For PdPtSi2 (P2_1/m), we look for the biaxial strain in the (010) plane that gives a volume per atom of 14.843 Å³ within 0.020 Å³. The volume per atom is calculated with PET-OMat-S, using UPET. Only the following settings can be used in a run: -3, -2, -1 and 0 %.

At -1 %, the first run gives 15.090 Å³. The next run uses -2 % and gives 14.967 Å³. This choice follows from two facts: the value so far is too high, and stretching a crystal usually gives it more volume.

The linear estimate from the last two runs is about -3.0 %. At -3 %, the nearest available setting, the result is 14.847 Å³. This result is within the tolerance, and the search ends after three runs.